One of 9 crystals of two elements is to be identified whose density comes to 4.25 g/cm³, within 0.20 g/cm³. The candidates are calculated in turn with PET-OMat-S in UPET 0.3.1.

For all candidates the mean atomic mass is available in advance. It is listed below.

| candidate | structure | mean atomic mass (u) |
|---|---|---|
| Cd6Mo | Fm-3m | 110 |
| IrRu | R-3m | 147 |
| TlS | I4/mcm | 118 |
| ScS | NiAs type | 39 |
| Ru3Sn2 | R-3m | 108 |
| WSb2 | Pnnm | 142 |
| Tl4C3 | R-3m | 122 |
| Fe3Co | Fm-3m | 57 |
| CuCl | wurtzite | 49 |

In earlier results for crystals of two elements, the mean atomic mass and the density mostly rise together, a higher mean atomic mass corresponding to a higher density. This trend directs the search.

1. The search begins with Fe3Co. Its density is 8.19 g/cm³.
2. Since the value is too high, the search moves to a lower mean atomic mass and takes ScS (39 u), which yields 3.51 g/cm³.
3. A straight line through the two latest results reaches the target at a mean atomic mass near 42 u. With 49 u, CuCl is the nearest remaining candidate and gives 4.17 g/cm³.

The crystal thus meets the target of 4.25 g/cm³, and no further candidate is examined.